At which biaxial strain in its plane does the ionisation energy of AlCl3 (single layer) come to 9.219 eV, within 0.010 eV? Runs with PBE0@PBE in GPAW 26.7.0 were made to find out. Before these calculations, the structures had been relaxed with r2SCAN. Only the settings -1, 0, +1 and +2 % were available for the runs.

The search began at 0 %, which gave 9.294 eV.

The value was too high. With only one run, the direction was unknown, so a second run followed at -1 %, giving 9.219 eV.

With this the target was reached within the tolerance. The search took two runs in total.